Sought here is a crystal among 13 crystals that contain antimony with a shear modulus of 33 GPa, within 1 GPa. Values come from PET-OMat-S in UPET, one candidate at a time. Known values of the formation energy, from earlier calculations, for each candidate:

| candidate | structure | formation energy (eV/atom) |
|---|---|---|
| In4SbAsP2 | Amm2 | -0.17 |
| AlGa2In3Sb6 | P31m | -0.11 |
| B8SbAsP6 | Amm2 | -0.22 |
| AlGa3SbP3 | Pmm2 | -0.36 |
| Ga3InSbAs3 | Pmm2 | -0.23 |
| Al2In2Sb3As | Fmm2 | -0.16 |
| Sn6SbAs3 | R-3m | 0.16 |
| Ga3SbAs2 | P3m1 | -0.24 |
| AlInSbN | R3m | -0.02 |
| Ca3Ag3SbP2 | P-6 | -0.71 |
| GaIn4Sb5 | R3m | -0.11 |
| AlIn3SbN3 | Pm | -0.13 |
| In2Au2SbAs2P | Pmm2 | 0.03 |

Earlier results for crystals that contain antimony show that those with a higher formation energy mostly have a lower shear modulus. This guides the choice.

First up: AlGa3SbP3, with a shear modulus of 41 GPa. Above target, so the search moves to a higher formation energy: Ga3InSbAs3 at -0.23 eV/atom gives 30 GPa. Linear estimate: a formation energy near -0.27 eV/atom. The closest remaining candidate is Ga3SbAs2 at -0.24 eV/atom, which yields 32 GPa. The search ends here, after three runs: this crystal meets the target, 33 GPa.